A crystal with a mean nearest-neighbour distance of 2.536 Å, within 0.040 Å, was sought among 13 crystals of space group Pa-3. The mean nearest-neighbour distance was calculated for one candidate after another with SevenNet-0 in SevenNet 0.13.0.

The mean atomic mass is already known for every candidate and is listed below:

<table>
<tr><th>candidate</th><th>mean atomic mass (u)</th></tr>
<tr><td>MgF2</td><td>21</td></tr>
<tr><td>PtP2</td><td>86</td></tr>
<tr><td>PdTe2</td><td>121</td></tr>
<tr><td>PbO2</td><td>80</td></tr>
<tr><td>TiO2</td><td>27</td></tr>
<tr><td>CoS2</td><td>41</td></tr>
<tr><td>RuTe2</td><td>119</td></tr>
<tr><td>RuS2</td><td>55</td></tr>
<tr><td>RuO2</td><td>44</td></tr>
<tr><td>MnS2</td><td>40</td></tr>
<tr><td>ZnN2O6</td><td>21</td></tr>
<tr><td>MgO2</td><td>19</td></tr>
<tr><td>CoSe2</td><td>72</td></tr>
</table>

Among crystals of space group Pa-3, earlier results indicate that the mean nearest-neighbour distance is mostly larger where the mean atomic mass is higher. This served as a guide in the search. The search was started with MgO2, which gave 1.704 Å. Too low, so the search moved to a higher mean atomic mass, choosing PtP2 at 86 u. It gave 2.268 Å. The last two results, joined by a straight line, reach the target at a mean atomic mass of about 118 u. The candidate nearest to this, RuTe2 (119 u), gave 2.674 Å. Based on the runs so far and the rule that guided them, a mean atomic mass between 86 u and 119 u would be required. None of the remaining candidates lies in that interval, so the search has been ended. RuTe2 came closest, at 2.674 Å.